# Finding the biaxial strain in the (010) plane that gives LaSO (Cmce) the volume per atom I want

The aim is to locate the biaxial strain in the (010) plane for which the volume per atom of LaSO (Cmce) comes to 18.60 Å³ within 0.04 Å³, using PBEsol in VASP. Keep in mind that the available settings are limited to -3.6, -2.4, -1.2 and 0 %.

The first run, at 0 %, gives 18.85 Å³. The value so far is too high, and since stretching a crystal usually gives it more volume, the next setting to try is −1.2 %, which gives 18.57 Å³. The result is within the tolerance, which ends the search after two runs. For exactly 18.60 Å³, the interpolation between runs points to roughly −1.07 %.